We look for the biaxial strain in the (0001) plane that brings the volume per atom of Si7Sn3 (R3m) to 24.4 Å³ (tolerance 0.1 Å³), calculating with PET-OMat-S in UPET. Runs are restricted to -2.4, -1.6, -0.8 and 0 %, and no other settings can be requested.

At 0 %, the calculation gives 24.7 Å³.

The value so far is too high. Since stretching a crystal usually gives it more volume, the next setting is -0.8 %, which gives 24.4 Å³.

That is close enough to the target of 24.4 Å³, and no further runs are needed.